Biaxial strain in the (001) plane as a control on the density of Mg3ZnO4 (I4/mmm)

Calculations with PBE in VASP 6.6.1 are used to determine the biaxial strain in the (001) plane at which Mg3ZnO4 (I4/mmm) has a density of 4.189 g/cm³, to within 0.009 g/cm³. It should be kept in mind that the calculations were restricted to 0, +1.2, +2.4 and +3.6 %.

At 0 %, the initial run returns 4.314 g/cm³. The current value is too high, and the physics offers a clear guide here: stretching a crystal usually lowers its density. Following this, the search turns to +1.2 %, where the value is 4.253 g/cm³. Fitting a straight line to the last two results gives an estimate of about +2.5 %. The nearest available choice is +2.4 %, where the calculation returns 4.192 g/cm³. With the result now inside the tolerance, the search ends. It required three runs in all.